We want to find the strain along [11-20] under uniaxial stress at which BN (P-6m2) has a minimum direct gap of 4.254 eV, give or take 0.010 eV. The runs use rev-vdW-DF2 in VASP. Only the following settings are available for runs: -3, -1.5, 0, +1.5 and +3 %.

Our first setting is +1.5 %, which gives 4.360 eV.
We are above the target, but one run does not give us a slope. At 0 %, the next run gives 4.408 eV.
We reverse the direction of the search and run at +3 %. There the value is 4.258 eV.
That is close enough to 4.254 eV, and the search ends after three runs.